This memo records a search for the biaxial strain in the (001) plane at which ZrTi3O8 (P1) has a volume per atom of 12.546 Å³, within 0.010 Å³, using PBE in VASP 6.6.1. Only the settings -1, -0.5, 0, +0.5 and +1 % can be run.

At 0 %, the first result is 12.456 Å³. Status: too low. Because stretching a crystal usually gives it more volume, the search moves to +0.5 %, which yields 12.516 Å³. Correct direction, insufficient step. Next: +1 %. Result: 12.581 Å³. The results for the adjacent settings +0.5 % and +1 % enclose 12.546 Å³, yet each lies outside the tolerance. The closest result belongs to +0.5 % and amounts to 12.516 Å³. Joining the two results by a straight line gives an estimate of about +0.73 % for the target.